This brief searches 9 sheets that contain iodine for one whose in-plane Young's modulus is 23.58 N/m, to within 0.50 N/m. Each candidate is calculated in turn with SevenNet-l3i5, using SevenNet.

Below, the mean nearest-neighbour distance of each candidate is given as found in earlier calculations.

| candidate | mean nearest-neighbour distance (Å) |
|---|---|
| BaIBr | 3.347 |
| SnIBr | 3.089 |
| ZrHfI2N2 | 2.459 |
| SrIBr | 3.171 |
| PbIBr | 3.150 |
| MnI2 | 2.917 |
| GeIBr | 2.922 |
| CdI2 | 3.038 |
| MgI2 | 2.951 |

Earlier results for sheets that contain iodine show that those with a larger mean nearest-neighbour distance mostly have a lower in-plane Young's modulus. This guides the choice of candidates.

The search begins with BaIBr. Its in-plane Young's modulus is 7.57 N/m. This is too low, so a crystal with a smaller mean nearest-neighbour distance is tried next: SrIBr, whose mean nearest-neighbour distance is 3.171 Å. It gives 12.79 N/m. The value falls short of the target, so the next choice is CdI2, whose mean nearest-neighbour distance is smaller at 3.038 Å. Its result is 16.18 N/m. Too low. A smaller mean nearest-neighbour distance should help, so MgI2 (2.951 Å) comes next and yields 23.29 N/m. With this result, the search has found its crystal after four runs.